Using PBEsol in VASP, we calculate the Young's modulus of 12 crystals that contain arsenic one by one until a value of 37.93 GPa, within 6.00 GPa, is found.

Earlier calculations provide the volume per atom of each candidate, listed as follows.

| candidate | structure | volume per atom (Å³) |
|---|---|---|
| NiAs | NiAs type | 13.905 |
| RbSnAs | P6_3mc | 32.822 |
| In4SbAs2P | I-42m | 28.954 |
| Al4SbAsP2 | Pmm2 | 23.045 |
| ScNiAs | half-Heusler | 15.928 |
| AlGa3As2N2 | P-4m2 | 15.880 |
| MgHg2AsP | P3m1 | 21.406 |
| AlIn2As2P | I-4m2 | 25.385 |
| B4As3P | P-43m | 13.081 |
| In5Sb3As2 | Imm2 | 31.946 |
| CsCdAs3O6 | R3 | 19.892 |
| Al4SbAs3 | Amm2 | 24.461 |

Earlier results for crystals that contain arsenic show that those with a larger volume per atom mostly have a lower Young's modulus. This guides the choice of candidates.

As the first candidate, Al4SbAs3 has a Young's modulus of 91.36 GPa. The value is too high. We therefore turn to In4SbAs2P, whose volume per atom is larger at 28.954 Å³, and obtain 66.98 GPa. This is above the target, so a crystal with a larger volume per atom is next: In5Sb3As2, with 31.946 Å³. It gives 58.15 GPa. Since the result exceeds the target, the next candidate has a larger volume per atom. This is RbSnAs (32.822 Å³), which gives 41.36 GPa. This crystal is therefore the one sought, found after four runs.